For CaMo6S8 (R-3), the strain along [0001] under uniaxial stress that gives a uniaxial stress of 1.606 GPa, within 0.300 GPa, is sought with PBEsol calculations in GPAW 26.7.0. Runs can be made at -1.6, -0.8, +0.8 and +1.6 % and at no other settings.

Run one: +1.6 %, with 2.772 GPa.

Because more stretching needs more tensile stress, a value that is too high points to -0.8 %. That setting gives -1.552 GPa.

A straight line through the last two runs reaches the target at about +0.95 %. The nearest available setting, +0.8 %, gives 1.441 GPa.

That meets the target of 1.606 GPa within tolerance. The search stops here, after three runs.